A target electron affinity among films with (11-20) faces

Which of 11 films with (11-20) faces has an electron affinity of 3.237 eV, to within 0.070 eV? We calculate the electron affinity with HSEsol in VASP, one candidate at a time. Note for reference: the atomic positions and cells were relaxed with PBEsol before these calculations were run. For reference, the table below lists the band gap of every candidate, taken from earlier calculations.

| candidate | crystal structure | film | band gap (eV) |
|---|---|---|---|
| CdO(11-20) | wurtzite | 5.4 Å | 2.060 |
| ScInN2(11-20) | P3m1 | 3.5 Å | 2.521 |
| Na2HCl(11-20) | – | 7 Å, Cl at the surface | 4.245 |
| Ge(11-20) | P6_3/mmc | 8.0 Å, H-capped | 2.038 |
| Al2CO(11-20) | R3m | 9.7 Å | 0.903 |
| ZnCdHgTe3(11-20) | P3m1 | 9.0 Å | 1.877 |
| Zn2Hg2TeS3(11-20) | – | 8 Å, Te at the surface | 2.313 |
| MgZn2S3(11-20) | R3m | 3.8 Å | 4.362 |
| Hg2SeS(11-20) | P3m1 | 6.4 Å | 1.970 |
| GaInAs2(11-20) | R3m | 8.3 Å | 1.662 |
| Sn2TeSe(11-20) | R-3m | 4.3 Å | 1.587 |

The choice is guided by what earlier results show for films with (11-20) faces, namely that a larger band gap mostly comes with a smaller electron affinity.

We calculate Hg2SeS(11-20) first and obtain 4.282 eV.

The result lies above the target. We therefore move to ScInN2(11-20), with a larger band gap of 2.521 eV, and obtain 2.671 eV.

From a straight line through the last two results, the target should lie at a band gap of about 2.327 eV. Among the remaining crystals, Zn2Hg2TeS3(11-20) is closest with 2.313 eV. Its result is 3.704 eV.

It is worth recording where this search finishes. The bounds on the band gap are 2.313 eV and 2.521 eV, fixed by the results so far and by the guiding rule, and no untried crystal falls between them. The best we managed was 3.704 eV, for Zn2Hg2TeS3(11-20), after three runs in total.